The ionisation energy across films with (110) faces and the search for a match

Among 9 films with (110) faces, we look for one with an ionisation energy of 8.175 eV, within 0.100 eV, calculating the ionisation energy with PBEsol in Quantum ESPRESSO 7.5 for one candidate at a time. Each candidate's mean nearest-neighbour distance is already available from earlier calculations, and we list these values here.

| candidate | crystal structure | film | mean nearest-neighbour distance (Å) |
|---|---|---|---|
| ZrTiO4(110) | C2/m | 10.9 Å | 1.90 |
| SiO2(110) | I-42d | 7.1 Å | 1.58 |
| ZrO2(110) | I4_1/amd | 8.5 Å | 1.98 |
| CsCl(110) | rock salt | 12.2 Å | 3.36 |
| HgSe(110) | zinc blende | 13.1 Å | 2.60 |
| CdSe(110) | zinc blende | 6.5 Å | 2.59 |
| GaN(110) | zinc blende | 7.9 Å | 1.90 |
| YN(110) | rock salt | 6.9 Å | 2.22 |
| In3SbAs2(110) | – | 13 Å, Sb at the surface | 2.64 |

For films with (110) faces, earlier results indicate that the ionisation energy is mostly lower where the mean nearest-neighbour distance is larger. We rely on this when choosing candidates.

First in line is ZrO2(110). Its ionisation energy is 6.349 eV. This is too low, so we turn to a crystal with a smaller mean nearest-neighbour distance: SiO2(110), whose mean nearest-neighbour distance is 1.58 Å. It gives 8.124 eV. This meets the target of 8.175 eV within the tolerance, so the search ends with this crystal.